The question here is which of 12 crystals that contain antimony has an effective electron mass of 1.62 mₑ, within 0.06 mₑ. We calculate the effective electron mass for one candidate at a time, using PBEsol in VASP 6.6.1.

The table below gives the minimum direct gap for each candidate, taken from earlier calculations.

```
candidate            minimum direct gap (eV)
KHf2SbO6 (I-42m)                         1.9
Al5GaSb3As3 (Pm)                         0.5
ScSbO4 (Cmmm)                            1.5
Al5Ga2InSb2As6 (Pm)                      0.6
Al2Ga4SbP5 (Pm)                          0.5
Al3SbAs2 (Imm2)                          1.0
Al3In2SbAs4 (R3m)                        0.3
Zr4CoIr3Sb4 (P-43m)                      1.3
KBeSb (P6_3/mmc)                         1.1
Al5SbAs4 (I-4m2)                         1.1
NaCaSb (P4/nmm)                          1.3
Sb3AsS3 (R3m)                            1.8
```

Among crystals that contain antimony, a larger minimum direct gap mostly goes with a larger effective electron mass, according to earlier results. This guided which candidate to try next.

We start with Al2Ga4SbP5, which gives 0.13 mₑ. Since the value is too low, the next choice is Sb3AsS3, with a larger minimum direct gap of 1.8 eV. Its result is 1.64 mₑ. This crystal is the one the search was after. Finding it took two runs in total.